Target: a lattice parameter a of 2.952 Å for AlRu (CsCl type), within 0.003 Å. The setting varied is pressure, and the lattice parameter a is calculated with PBE using CP2K. Only the following settings can be checked: 0, 3, 6 and 12 GPa.

At 0 GPa, the starting point, the result is 3.002 Å.

So far the value is too high, and pressure usually shortens the lattice parameters. On that basis 6 GPa is next. Outcome: 2.975 Å.

Drawing a straight line through the last two results puts the target near 11.1 GPa. At 12 GPa, the nearest setting available, the result is 2.950 Å.

Since this is within tolerance, the search ends after three runs.